**Candidates for a given mean nearest-neighbour distance from crystals of space group I4/mmm**

The goal is to find, among 12 crystals of space group I4/mmm, a crystal with a mean nearest-neighbour distance of 2.5989 Å. A deviation of 0.0300 Å is accepted. The mean nearest-neighbour distance of each candidate is computed separately with HSE06 in the unnamed plane-wave code. The known mean atomic mass of each candidate is given in the following table.

```
candidate,mean atomic mass (u)
WSi2,80.0
AlIr7,171.6
P2SeO2,34.6
La2NiS4,66.4
Sr3Ru2O7,48.1
AuPt3,195.6
Hf2N2O,80.2
InTe,121.2
Sc2Ga4FeGe2,63.3
AlCu2,51.4
MoSi2,50.7
AuPt2,195.7
```

Among crystals of space group I4/mmm, a higher mean atomic mass mostly goes with a larger mean nearest-neighbour distance. The search uses this rule to choose the next candidate.

The calculation for InTe comes first. It yields 2.8553 Å.

Too high, so we move to a lower mean atomic mass. The candidate is La2NiS4, at 66.4 u. The calculation yields 2.5188 Å.

The target is estimated at a mean atomic mass of about 79.4 u by a straight line through the last two points, and WSi2, with 80.0 u, is the closest remaining choice. It gives 2.5809 Å.

The tolerance is met by this crystal. The search took three runs in total.